Finding the pressure that gives Tl3AsSe3 (R3m) a chosen volume per atom

Here the pressure serves as the setting to be tuned. The goal is a volume per atom of 27.6 Å³ for Tl3AsSe3 (R3m), within 0.1 Å³, as calculated with MS2 in VASP 6.6.1. The search is restricted to 0, 1, 2 and 3 GPa, since runs are possible at these settings alone.

The initial setting is 0 GPa. It gives 28.7 Å³. The value obtained so far was too high. It is known that pressure lowers the volume per atom. The next run therefore used 2 GPa, on the side this points to. It gave 26.7 Å³. The last two runs suggest, by a linear estimate, a setting of about 1.1 GPa. The closest available one is 1 GPa. It gives 27.6 Å³. This result lies within the tolerance, so the search ends here.

The complete set of runs is given below in the order of execution.

```
pressure (GPa)  volume per atom (Å³)
0                               28.7
2                               26.7
1                               27.6
```